**Screening of films with (111) faces for surface energy**

The search seeks, among 15 films with (111) faces, one with a surface energy of 1.89 J/m² to within 0.07 J/m², calculating each candidate in turn with PBE in GPAW 26.7.0.

For each candidate, the mean nearest-neighbour distance from earlier calculations is as follows.

```
candidate      crystal structure    film  mean nearest-neighbour distance (Å)
BaF2(111)               fluorite  14.5 Å                               2.6849
K2Te(111)           antifluorite  19.0 Å                               3.5444
VPt3(111)             Cu3Au type   6.8 Å                               2.7046
Rb2TeCl6(111)              Fm-3m  18.3 Å                               2.7968
Cu3Au(111)            Cu3Au type   8.8 Å                               2.6283
Rb2TiCl6(111)              Fm-3m   5.9 Å                               2.6034
Li2Te(111)          antifluorite  11.3 Å                               2.7789
Ag(111)                      fcc   7.2 Å                               2.9115
Be2B(111)           antifluorite  13.2 Å                               1.9617
SrF2(111)               fluorite  13.5 Å                               2.5241
Ni(111)                      fcc   4.1 Å                               2.4440
Rb2SnBr6(111)              Fm-3m  19.1 Å                               2.9024
PdSe2(111)                  Pa-3  10.9 Å                               2.5320
NiSi2(111)              fluorite   9.4 Å                               2.3319
Au(111)                      fcc  21.6 Å                               2.9504
```

In earlier results for films with (111) faces, those with a larger mean nearest-neighbour distance mostly showed a lower surface energy. Candidates are chosen with this in mind.

The first calculation, of Cu3Au(111), yields 1.06 J/m². To raise the result, NiSi2(111), with a smaller mean nearest-neighbour distance of 2.3319 Å, is calculated next: 0.99 J/m². Contrary to the rule of thumb, NiSi2(111) departs further from the target, showing that mean nearest-neighbour distance does not decide alone. Since the value is too low, Be2B(111) follows, with its smaller mean nearest-neighbour distance of 1.9617 Å. The result is 1.90 J/m². This meets the target of 1.89 J/m² within the tolerance, so the crystal is the one looked for.